**Screening crystals of space group I4/mmm that contain hydrogen for a chosen elastic constant C12**

Our task is to find, among 10 crystals of space group I4/mmm that contain hydrogen, a crystal with an elastic constant C12 of 157.90 GPa, within 6.00 GPa. Each candidate is calculated in turn with PBEsol, using VASP 6.6.1.

From earlier calculations we already know the formation energy of each candidate, as listed in the following table.

```
candidate  formation energy (eV/atom)
Li2NiH4                        -0.277
K2ZnH4                         -0.159
TiH2                           -0.596
Li2PdH4                        -0.346
Li2PtH4                        -0.449
Zr3TiH8                        -0.638
K2CdH4                         -0.130
K2PtH4                         -0.419
ZrTi3H8                        -0.599
K2CaH4                         -0.345
```

For crystals of space group I4/mmm that contain hydrogen, earlier results suggest that the formation energy and the elastic constant C12 tend to move in opposite directions: a higher formation energy mostly comes with a lower elastic constant C12. This helps us choose among the candidates.

Beginning with K2CaH4, we find an elastic constant C12 of 6.55 GPa.

To raise the result, a candidate with a lower formation energy is selected: ZrTi3H8 (-0.599 eV/atom), giving 157.24 GPa.

That falls within the tolerance, so the search ends here with this crystal after two runs.